## Dependence of the lattice parameter a of ScInN2 (P4/mmm) on the pressure and search for a target value

The pressure at which the lattice parameter a of ScInN2 (P4/mmm) reaches 3.200 Å, within 0.001 Å, is determined from calculations with PBEsol in GPAW 26.7.0. Runs can be carried out at 0, 1.5, 3 and 4.5 GPa and at no other settings.

The search is started at 4.5 GPa, which yields 3.193 Å.

Because pressure usually shortens the lattice parameters, and the current value is too low, the search was moved to 3 GPa. There, 3.200 Å was obtained. This result meets the target within the tolerance. The search was accordingly concluded, two runs having been made in all.